We search 16 crystals that contain thallium for a density of 9.0 g/cm³, within 0.2 g/cm³, calculating one candidate after another with r2SCAN as implemented in VASP. The mean atomic mass is already known for each candidate and is listed below.

\begin{tabular}{lr}
\hline
candidate & mean atomic mass (u) \\
\hline
TlAgI2 (I4/mcm) & 141.5 \\
Tl3SbBr6 (Fm-3m) & 121.4 \\
LaTl3 (Cu3Au type) & 188.0 \\
TlPbI2Br (Pmmm) & 149.1 \\
Ga3InTl4Se8 (P-42m) & 110.8 \\
Rb2ScTlCl6 (P4/mmm) & 63.3 \\
Tl6SiGeF14 (Cmmm) & 72.4 \\
Tl3BiSe3 (R3m) & 151.3 \\
InTl2Bi3 (P4/mmm) & 191.8 \\
BaTl2 (P6/mmm) & 182.0 \\
Zr2TlC (P6\_3/mmc) & 99.7 \\
ScTlSe2 (I4/mcm) & 101.8 \\
TlNi2Se2 (I4/mmm) & 95.9 \\
TlI (Cmcm) & 165.6 \\
LaTl (CsCl type) & 171.6 \\
TaTlS3 (Pnma) & 96.3 \\
\hline
\end{tabular}

Among crystals that contain thallium, earlier results indicate that the mean atomic mass and the density tend to rise together. This is used to guide the choice. The first candidate is Tl3SbBr6, with a density of 5.1 g/cm³. With the result below the target, we try InTl2Bi3, whose mean atomic mass of 191.8 u is higher. Its result is 10.1 g/cm³. From a linear estimate based on the last two results, the target lies at a mean atomic mass of about 176.3 u. Among those left, LaTl is nearest (171.6 u) and gives 9.1 g/cm³. So this crystal is the one sought, found in three runs.